Share of N replaced by O required for a target lattice parameter b in AlB2PN2 (Cm)

At which share of N replaced by O does the lattice parameter b of AlB2PN2 (Cm) reach 2.8969 Å, within 0.0005 Å? Calculations with PBE+D3(BJ) in the unnamed plane-wave code answer this. Runs are available only at 0, 5, 8.33 and 12.5 %.

A first calculation at 12.5 % yields 2.8924 Å.

The starting setting lay at the limit of the range, and its value was below the target. All remaining candidates lay on one side of it. 8.33 % was tried next and gave 2.8938 Å.

The direction was correct, the step too short. A run at 0 % gives 2.9023 Å.

A straight line through the last two runs reaches the target at about 5.3 %. The nearest available setting, 5 %, gives 2.8966 Å.

After four runs, the setting 5 % gives 2.8966 Å, which meets the target of 2.8969 Å.

The complete sequence of runs is given in the following table.

| share replaced (%) | b (Å) |
|---|---|
| 12.5 | 2.8924 |
| 8.33 | 2.8938 |
| 0 | 2.9023 |
| 5 | 2.8966 |